Screening crystals of four elements for a target degree of spin polarisation near the Fermi level

We sought, among 12 crystals of four elements, a crystal with a degree of spin polarisation near the Fermi level of 60.71 % to within 3.00 %. Candidates were calculated one after another with r2SCAN using the unnamed code. The crystal structures had previously been relaxed with PBEsol. For all candidates, the mean atomic mass is known in advance, as listed below.

```
candidate	structure	mean atomic mass (u)
Lu2TiCoO6	Fm-3m	55.3
EuAlPtGe2	Imm2	103.9
Y2MnFePb2	P-4m2	117.2
Fe4Co4CN	P4/mmm	48.5
Ca2TiVO6	P4/mmm	27.5
Sr2Mn2ZnSn3	I4mm	88.3
Ca2HfVO6	P4/mmm	40.6
Nd2GaAu2Bi	P-6m2	160.2
Ba2VSbO6	Pm	54.3
Y2MnNiPb2	P-4m2	117.6
Y2MnIrPb2	P-4m2	139.9
CsEuGa4H4	P2/m	56.8
```

The choice of candidates was guided by earlier results for crystals of four elements, in which a higher mean atomic mass mostly goes with a lower degree of spin polarisation near the Fermi level.

The calculation for Sr2Mn2ZnSn3, taken first, gives 21.53 %.

To raise the result, we selected a crystal with a lower mean atomic mass: Ca2TiVO6, at 27.5 u. Its calculation yields 99.76 %.

Linear estimation from the two most recent results points to a mean atomic mass of about 57.8 u. Among the remaining crystals, CsEuGa4H4, with 56.8 u, is closest and gave 59.47 %.

This crystal thus satisfies the target of 60.71 % within the tolerance and is the one sought.